The aim was to find which of 14 films with (110) faces that contain sulfur had an ionisation energy of 5.66 eV, within 0.07 eV. The ionisation energy was calculated with PBE in VASP for one candidate at a time. The table below gives the mean nearest-neighbour distance of every candidate, as known from previous calculations.

\begin{tabular}{lrrr}
\hline
candidate & crystal structure & film & mean nearest-neighbour distance (Å) \\
\hline
CdS(110) & zinc blende & 10.5 Å & 2.522 \\
NiPt3S4(110) & Pmmm & 12.0 Å & 2.247 \\
InAgS2(110) & I-42d & 6.3 Å & 2.453 \\
Si7Se2S12(110) & – & 14 Å, Se at the surface & 2.137 \\
AgPS3(110) & C2/m & 22.6 Å & 2.148 \\
Zn3SO2(110) & Cmc2\_1 & 15.5 Å & 2.043 \\
ZnS(110) & zinc blende & 5.8 Å & 2.299 \\
ZrSeS(110) & Imma & 8.0 Å & 2.537 \\
Hg3TeS2(110) & – & 7 Å, S at the surface & 2.656 \\
Pb2SeS(110) & P4/mmm & 9.0 Å & 2.944 \\
SnS2(110) & Pa-3 & 6.8 Å & 2.411 \\
CuInS2(110) & I-42d & 5.9 Å & 2.305 \\
TiSnS4(110) & Imma & 5.1 Å & 2.366 \\
SnS(110) & rock salt & 8.1 Å & 2.663 \\
\hline
\end{tabular}

In earlier results for films with (110) faces that contain sulfur, crystals whose mean nearest-neighbour distance was larger mostly had a lower ionisation energy. Candidates were chosen with this in mind. Starting with SnS2(110), the calculation gave 5.30 eV. As the value fell short of the target, the next candidate was NiPt3S4(110), whose mean nearest-neighbour distance was smaller at 2.247 Å. The result was 5.36 eV. Being too low, the result led to the choice of Si7Se2S12(110), a crystal with a smaller mean nearest-neighbour distance of 2.137 Å, which yielded 6.34 eV. A straight line through the last two results put the target at a mean nearest-neighbour distance of about 2.213 Å. Of the candidates left, AgPS3(110) came nearest, at 2.148 Å, and it gave 5.68 eV. The crystal was therefore the one sought, and the search concluded.